# Finding the pressure for a target lattice parameter a in Hf3TiB4 (Cmmm)

The goal is a lattice parameter a of 6.607 Å for Hf3TiB4 (Cmmm), within 0.007 Å. The setting varied is the pressure. Calculations use PBEsol in GPAW. Runs are possible only at the following settings: 0, 3, 6, 9 and 12 GPa.

Run one uses 0 GPa. It yields 6.678 Å.

The current value is too high. It is known that pressure usually shortens the lattice parameters. The search therefore moves to 6 GPa, which gives 6.607 Å.

The result is close enough to the target. The search finishes after two runs.